A search among crystals of three elements for a given band gap

The target is a band gap of 3.373 eV, within 0.100 eV, among 10 crystals of three elements. We evaluate the candidates singly with LDA in VASP.

Previous calculations supply the formation energy for each candidate, listed here.

| candidate | structure | formation energy (eV/atom) |
|---|---|---|
| Al3B5As8 | Cm | 0.063 |
| W2Si3Ge | I4_1md | −0.316 |
| ZrNi2Sb | Heusler | −0.488 |
| Ta3PbS6 | P6_3/mcm | −1.212 |
| In6AsP5 | P-4m2 | −0.212 |
| Lu2MgO4 | I4/mmm | −3.534 |
| Li2Ge2O5 | Ccc2 | −2.161 |
| Al2SbAs | Pmn2_1 | −0.280 |
| NaMgP | P6_3mc | −0.473 |
| In2SbP | R-3m | −0.022 |

Earlier work on crystals of three elements shows the band gap mostly falling as the formation energy rises, so candidates with a higher formation energy are expected to have a smaller band gap.

Our first calculation, on ZrNi2Sb, returns 0.000 eV. Too low. The next candidate, Lu2MgO4, has a lower formation energy (−3.534 eV/atom) and yields 3.393 eV. The search therefore ends with this crystal after two runs.